We look for the thickness of a film with (111) faces at which the minimum direct gap of Mg2C (antifluorite) reaches 0.82 eV within 0.01 eV, and answer this with SCAN calculations in VASP. For the structures, we rely on a prior relaxation with HSE06. The available settings are 9.4, 12.5, 15.7 and 18.8 Å, and no others.

Our first run uses 15.7 Å and returns 1.04 eV. The result exceeds the target, but one run alone does not indicate the direction. A second run at 12.5 Å gives 0.96 eV. The direction is right, but the step is too short. At 9.4 Å, further along, the result is 0.82 eV. This is close enough to the target of 0.82 eV, which ends the search after three runs.